## Value of the biaxial strain in the (10-10) plane for a chosen density in Al2O3 (R-3c)

Calculations with PBE in VASP are used to find the biaxial strain in the (10-10) plane that brings the density of Al2O3 (R-3c) to 3.96 g/cm³, within 0.01 g/cm³. Calculations are available only at the following settings: -2.4, -1.6, -0.8 and 0 %.

The search begins at 0 %, with a result of 3.87 g/cm³. It is known that stretching a crystal usually lowers its density. As the value is too low, the search moves to -1.6 % and obtains 3.96 g/cm³. The result meets the target of 3.96 g/cm³ within the tolerance, so no further run is needed. The search took two runs.